To find out which pressure gives MgPbSe2 (I4/mcm) a volume per atom of 24.8 Å³, within 0.1 Å³, we carry out a series of PBE calculations in CP2K. Calculations are available only at the following settings: 0, 1, 2 and 4 GPa.

We begin at 0 GPa and obtain 25.3 Å³. The value so far is too high. Since pressure lowers the volume per atom, the next setting to try is 1 GPa, which gives 24.8 Å³. That is close enough to the target of 24.8 Å³, and the search stops.